Problem: 13 crystals that contain boron are candidates for a band gap of 1.78 eV, within 0.10 eV. We calculate them one by one with revTPSS in VASP 6.6.1. Before these calculations, the crystal structures were relaxed with PBE.

The mean atomic mass of each candidate is already known:

```
candidate	mean atomic mass (u)
AlGa2B3N6 (P3m1)	24
B4Sb3P (Amm2)	55
AlGaBN3 (P3m1)	25
VSnBC (P3m1)	48
AlInBN3 (P3m1)	32
LaAl2B (P6_222)	51
GaBP2 (R3m)	36
FeB (Pnma)	33
ZrCdB2O6 (R-3)	32
YAl2BN4 (P3m1)	26
ScIn2BN4 (Pm)	43
ZrB2 (P6/mmm)	38
YSc4B2N7 (Cm)	28
```

Guide: in earlier results for crystals that contain boron, the band gap is mostly smaller where the mean atomic mass is higher.

1. Candidate 1 is AlGa2B3N6, which gives 2.57 eV.
2. Too high, so the next pick has a higher mean atomic mass: AlInBN3, 32 u, giving 0.79 eV.
3. By a straight line through the last two points, the target needs a mean atomic mass near 28 u. YSc4B2N7, with 28 u, is closest among the rest and yields 0.81 eV.
4. Since the value is too low, AlGaBN3 follows, its mean atomic mass being lower at 25 u. It yields 3.08 eV.
5. Linear estimate from the last two results: a mean atomic mass of about 27 u. The closest remaining candidate is YAl2BN4, at 26 u. It gives 1.83 eV.

This crystal meets the tolerance and ends the search.